## Density of AlGaCo2Cu2As2 (Pm) as a function of biaxial strain in the (100) plane

Using PET-OMat-S in UPET, runs at several settings of the biaxial strain in the (100) plane are made until the density of AlGaCo2Cu2As2 (Pm) lies within 0.01 g/cm³ of 7.36 g/cm³. Calculations are available only at -1.2, 0, +1.2 and +2.4 %.

A first calculation at +2.4 % gives 7.14 g/cm³. The value so far is too low. Since stretching a crystal usually lowers its density, the next setting is +1.2 %, which gives 7.19 g/cm³. The target is not yet reached in this direction. At 0 %, further on, the value is 7.27 g/cm³. The last two runs, joined by a straight line, point to about -1.4 %. At -1.2 %, the nearest available setting, the result is 7.36 g/cm³. With this result inside the tolerance, the search is complete after four runs.